Calculations with AM05 in Quantum ESPRESSO 7.5 were run on one candidate at a time to find which of 13 crystals that contain indium had a band gap of 1.38 eV, within 0.10 eV. Before these calculations, the structures had been relaxed with PBEsol. The table below gives the known mean atomic mass of each candidate.

| candidate | structure | mean atomic mass (u) |
|---|---|---|
| Sc2GaInO6 | R3 | 37.0 |
| GaInCdO4 | R3m | 51.6 |
| NaInSe2 | R-3m | 73.9 |
| AlInP2 | R3m | 50.9 |
| Ba5In4Te4S7 | Imm2 | 94.0 |
| InAgO | Cmme | 79.6 |
| Al2GaInO6 | R3 | 33.5 |
| In2SeS | Pmn2_1 | 85.2 |
| Al4InN5 | R3m | 29.3 |
| ScInO3 | R3c | 41.6 |
| AlInSbAs | P3m1 | 84.6 |
| Sc3In5N8 | Cmm2 | 51.3 |
| YAl2InN4 | C2/m | 39.2 |

Among crystals that contain indium, a higher mean atomic mass had mostly gone with a smaller band gap in earlier results, and the choice was guided by this. The search began with GaInCdO4, whose band gap came out as 0.68 eV. The result was below the target, so the next candidate had a lower mean atomic mass. This was Sc2GaInO6 (37.0 u), which gave 3.27 eV. The last two results, joined by a straight line, suggested a mean atomic mass of about 47.7 u. The next run was therefore for AlInP2, at 50.9 u, and gave 1.33 eV. This crystal met the tolerance, and the search ended with it. In total, three runs were made.